Screening of crystals that contain indium for a specified maximum zone-centre phonon frequency without LO shift

Among 11 crystals that contain indium, the crystal with a maximum zone-centre phonon frequency without LO shift of 629 cm⁻¹, within 20 cm⁻¹, was searched for by calculating candidates individually with PET-OMAD-S in UPET. The volume per atom of each candidate, as obtained in earlier calculations, appears in the table below.

| candidate | structure | volume per atom (Å³) |
|---|---|---|
| Cs2InTlCl6 | P4/mmm | 32.044 |
| Ga5InAs4P2 | Pm | 22.676 |
| Be3In | P-6m2 | 13.134 |
| Ti3InN4 | Pm-3m | 10.196 |
| In3B3AsP5 | P3m1 | 18.126 |
| AlIn3Sb4 | P-43m | 33.078 |
| GaIn4As5 | Cm | 27.091 |
| In4SbAs2P | Pmm2 | 28.917 |
| ScInAsN | P3m1 | 20.053 |
| In2CdSe4 | I-4 | 28.211 |
| InSb | rock salt | 27.439 |

Among crystals that contain indium, earlier results show that a larger volume per atom generally goes with a lower maximum zone-centre phonon frequency without LO shift. This trend guided the choice of candidates.

We began with GaIn4As5, for which the maximum zone-centre phonon frequency without LO shift was calculated to be 238 cm⁻¹.

The result lies below the target. The next candidate, Be3In, has a smaller volume per atom (13.134 Å³) and gave 591 cm⁻¹.

Fitting a straight line to the last two results suggests a volume per atom of roughly 11.632 Å³. Ti3InN4, at 10.196 Å³, is the closest of the candidates left and gave 643 cm⁻¹.

As the value lies within the tolerance, this is the crystal sought, found after three runs.